Among 8 crystals of space group P3m1 that contain nitrogen, a crystal with a formation energy of -0.416 eV/atom is sought, with a tolerance of 0.030 eV/atom. Each candidate is calculated in turn, using SOGGA in VASP. Earlier calculations provide the volume per atom of the candidates. The following table summarises them.

```
candidate	volume per atom (Å³)
AlGa2AsN2	14.0
Ta2V2CN	12.0
Zr2Ta2CN	14.6
Ta2Nb2CN	13.4
Al3GaIn2N6	12.1
Ga2InAsN2	16.1
Ga2SbAsN2	16.9
Ti2Ta2CN	12.9
```

For crystals of space group P3m1 that contain nitrogen, earlier results link volume per atom and formation energy. Those with a larger volume per atom mostly have a higher formation energy. This relation guides the choice.

The first calculation is for Al3GaIn2N6. It yields a formation energy of -0.739 eV/atom. Being below the target, this calls for a candidate with a larger volume per atom. AlGa2AsN2, at 14.0 Å³, gives -0.435 eV/atom. This value is within the tolerance. The search thus ends after two runs with this crystal.